A target density among crystals that contain selenium

We have 12 crystals that contain selenium and want the one whose density is 7.457 g/cm³, give or take 0.100 g/cm³. Using PBEsol in VASP, we compute the density candidate by candidate.

We start from the known mean atomic mass of each candidate:

| candidate | structure | mean atomic mass (u) |
|---|---|---|
| Hg2SeS | Cm | 128 |
| Na6Se2ClO8F | Fm-3m | 27 |
| MgBeCd2Se4 | Pmm2 | 72 |
| Mg3Te2Se | P-6m2 | 68 |
| PdSe | zinc blende | 93 |
| MnZnTeSe | Cm | 82 |
| Pb3TeSe2 | P2/m | 151 |
| CdSnSeS | P4/mmm | 86 |
| YAlSe3 | R32 | 71 |
| Cr3Ag2TeSe6 | P-62m | 81 |
| Ti8SeC2S | C222 | 43 |
| HfVSe4 | Cmmm | 91 |

We can use a trend from earlier results. For crystals that contain selenium, the density is mostly higher where the mean atomic mass is higher.

Our first calculation, for MgBeCd2Se4, gives 4.867 g/cm³. Since the result is below the target, we pick Hg2SeS, with a higher mean atomic mass of 128 u. Result: 7.807 g/cm³. Above the target, so we choose PdSe, whose mean atomic mass of 93 u is lower, and obtain 6.990 g/cm³. Let's close this search. Our rule and the runs so far tell us the right crystal should sit between 93 u and 128 u in mean atomic mass. There is no remaining candidate in that interval. Of everything we computed, Hg2SeS came closest, with 7.807 g/cm³.